# Setting the lattice parameter b of W2Se3S (single layer) by variation of share of W replaced by Mo

A search was made for the share of W replaced by Mo that brought the lattice parameter b of W2Se3S (single layer) to 5.74 Å, within 0.01 Å, using calculations with GFN1-xTB in tblite 0.8.0. Only the settings 0, 25, 50, 75 and 100 % were accessible to the calculations.

The initial setting was 100 %, for which 5.78 Å was obtained. Because the opening run sat at an extreme of the range and its result exceeded the target, the search continued from the one side left open. Setting 50 % was tried next and yielded 5.71 Å. A linear estimate from the last two runs placed the target near 71 %. The run was made at the closest available setting, 75 %, and gave 5.74 Å. As this was within the tolerance, the search stopped at that point.

The runs described above are listed below in the order in which they were made.

```
share replaced (%)  b (Å)
100                  5.78
50                   5.71
75                   5.74
```